# Searching crystals of space group I4/mmm for a target elastic constant C44

We have 11 crystals of space group I4/mmm and want the one whose elastic constant C44 is 99.1 GPa, within 3.0 GPa. Each candidate gets its own PET-OMat-S calculation in UPET, one after another.

The earlier calculations give us the volume per atom of every candidate, as the table shows:

| candidate | volume per atom (Å³) |
|---|---|
| SrIn2Si2 | 25.087 |
| NiAuSn | 17.858 |
| AgSn3 | 25.326 |
| NiAgRh2 | 14.212 |
| TiGa5Fe2 | 14.401 |
| SrVAs2 | 22.008 |
| Al3W2 | 15.583 |
| CdPb2Te2Se | 32.382 |
| Ba2CaN2 | 26.809 |
| ZnPb2Te2Se | 31.906 |
| Fe4Pt | 12.661 |

For crystals of space group I4/mmm, earlier results show that the volume per atom and the elastic constant C44 mostly move in opposite directions, with a larger volume per atom going along with a lower elastic constant C44, and that guides the search.

The first calculation is for TiGa5Fe2, and the result is 55.5 GPa. The value is too low. The next choice is therefore Fe4Pt, which has a smaller volume per atom of 12.661 Å³, and its result is 97.9 GPa. So the search stops here, since this crystal is the one we were after, found after two runs.